# GeO2 (P3_121): choice of share of Ge replaced by Ti for a target lattice parameter a

For GeO2 (P3_121), the share of Ge replaced by Ti is varied until the lattice parameter a comes within 0.01 Å of 5.41 Å. All runs use PBEsol in VASP. Runs are available only at 0, 33.3, 66.7 and 100 %.

Starting at 0 % gives a value of 4.99 Å. The search began at the end of the range. That first value was too low. So the remaining settings all lie on one side. Next comes 66.7 %, which gives 5.41 Å. The search ends here, after two runs. The result is within the tolerance.